The question is at which strain along [001] under uniaxial stress the minimum direct gap of Li3PO4 (Pmn2_1) reaches 5.903 eV, within 0.006 eV. Calculations with PBE in VASP answer it. Runs are available only at the following settings: 0, +0.8, +1.6 and +2.4 %.

Starting at +0.8 % gives a value of 5.983 eV. The value is too high. One run gives no direction. The second run, at 0 %, yields 6.020 eV. A straight line through the last two runs reaches the target at about +2.53 %. The nearest available setting is +2.4 %. It gives 5.902 eV. This is close enough to the target. No further runs are needed.